Using LAMMPS with EAM, I determine which of 9 crystals of space group Immm has a maximum zone-centre phonon frequency without LO shift of 183.60 cm⁻¹, to within 4.00 cm⁻¹, by calculating one candidate after another. Known values of the mean nearest-neighbour distance, from earlier calculations, for each candidate:

\begin{tabular}{lr}
\hline
candidate & mean nearest-neighbour distance (Å) \\
\hline
Ag2Mo & 2.81 \\
Ni4Pd & 2.49 \\
WMo3 & 2.73 \\
AlMo3 & 2.72 \\
Fe2NiCu2 & 2.51 \\
Ag4Pt & 2.80 \\
AlCu2Ag2 & 2.67 \\
Ni2Au & 2.59 \\
Ta2WMo & 2.79 \\
\hline
\end{tabular}

Among crystals of space group Immm, a larger mean nearest-neighbour distance has mostly gone with a lower maximum zone-centre phonon frequency without LO shift in earlier results. I let this guide my choice.

The first candidate is WMo3, which gives 279.59 cm⁻¹. The last value is too high. I continue with Ag2Mo, whose mean nearest-neighbour distance of 2.81 Å is larger, and get 169.92 cm⁻¹. Drawing a straight line through the last two results gives a mean nearest-neighbour distance of about 2.80 Å for the target. Of those left, Ag4Pt is closest, at 2.80 Å. The result is 181.74 cm⁻¹. With this crystal the target is met, and I end the search after three runs.